The band gap is calculated with LDA in ABINIT 10.8.3 for one candidate at a time, until one of 14 crystals that contain oxygen gives 1.3 eV within 0.1 eV. Prior to these calculations, the structures had been relaxed with r2SCAN. The following table gives the mean atomic mass of each candidate, known in advance.

```
candidate           mean atomic mass (u)
RbSn2P3O12 (R-3)                      34
SrPb3O4 (Pm-3m)                       97
RbSn2Sb3O12 (R-3)                     49
TiGe4SnO12 (C2)                       36
CdO (wurtzite)                        64
TaNbW2O8 (Cmm2)                       64
ZnCdO2 (P-4m2)                        52
TaSbO5 (Pmc2_1)                       55
HfTiO4 (I4_1md)                       48
TiGe2O6 (C2/c)                        32
Zr2HfTiO8 (C222)                      45
Mg4TiSiO8 (F-43m)                     22
CdSbO3 (R3)                           56
BaAl2SnO6 (P4/mmm)                    41
```

For crystals that contain oxygen, earlier calculations indicate that the band gap is mostly smaller where the mean atomic mass is higher. Candidates are selected with this in mind.

First, CdO is calculated. Its band gap is 0.0 eV. Since the value is too low, HfTiO4 is calculated next for its lower mean atomic mass of 48 u. The result is 2.3 eV. A linear estimate from the last two results places the target near a mean atomic mass of 55 u. The closest remaining candidate, TaSbO5 at 55 u, yields 1.3 eV. The crystal sought is thus identified after three runs.